The task is to find the share of Ti replaced by Ge that brings the formation energy of TiO2 (I4/mmm) to -1.761 eV/atom, within 0.080 eV/atom. Each run is an LDA calculation in GPAW. Runs are available only at 0, 25, 50, 75 and 100 %.

The starting point is 0 %. There the value is -3.346 eV/atom.

The search starts at the edge of the range of settings. That first value is already too low. So every remaining candidate lies on one side. Next comes 50 %. The result is -2.581 eV/atom.

The value moved toward the target but did not reach it. We continue to 75 %, which gives -2.152 eV/atom.

By a linear estimate, the target lies at about 98 %. The nearest setting available is 100 %, which yields -1.750 eV/atom.

The result is close enough to -1.761 eV/atom. The search is complete after four runs.